The target is a density of 5.7 g/cm³ for ThN (rock salt), with a tolerance of 0.3 g/cm³. The setting to be varied is the share of Th replaced by Y. All runs use r2SCAN in the unnamed code. The choice of setting is limited. A run can be made at 0, 25, 50, 75 and 100 % only.

At 75 %, the starting point, the value is 7.5 g/cm³. So far the value is too high. To learn which way to go, we calculate at 100 % as well. This gives 5.8 g/cm³. The result is close enough to 5.7 g/cm³. The search is complete after two runs.